**Search for the biaxial strain in the (110) plane that gives Si3N4 (I-43d) a target density**

At which biaxial strain in the (110) plane does Si3N4 (I-43d) have a density of 3.692 g/cm³? A deviation of up to 0.010 g/cm³ is accepted. The search uses PBEsol calculations run in Quantum ESPRESSO. Calculations can be performed at -4.5, -3, -1.5 and 0 % and at no other setting.

The first run is made at 0 %. It gives 3.461 g/cm³. The current value is too low. It is known that stretching a crystal usually lowers its density. The next setting is chosen on that basis. The run uses −3 %. It gives 3.615 g/cm³. A linear estimate from the last two runs gives about −4.5 %. The closest setting available is −4.5 %. The run there gives 3.698 g/cm³. This value is within the tolerance around the target of 3.692 g/cm³. The search is complete after three runs.

The table below lists all runs described above, in the order in which they were made.

| strain (%) | density (g/cm³) |
|---|---|
| 0 | 3.461 |
| −3 | 3.615 |
| −4.5 | 3.698 |